I want to know at which pressure the volume per atom of Ti2GeC (P6_3/mmc) comes to 12.661 Å³, within 0.040 Å³. To find out, I run r2SCAN calculations in the unnamed plane-wave code. For this question, I am limited to 0, 3, 6, 9 and 12 GPa.

My first run is at 0 GPa. The result is 13.295 Å³.

My result is too high at this point. Since pressure lowers the volume per atom, the next setting should be 6 GPa. It gives 12.855 Å³.

The linear estimate from the last two runs puts the target at about 8.6 GPa. The nearest setting I can use is 9 GPa, and there I get 12.661 Å³.

That meets the tolerance, and the search is complete.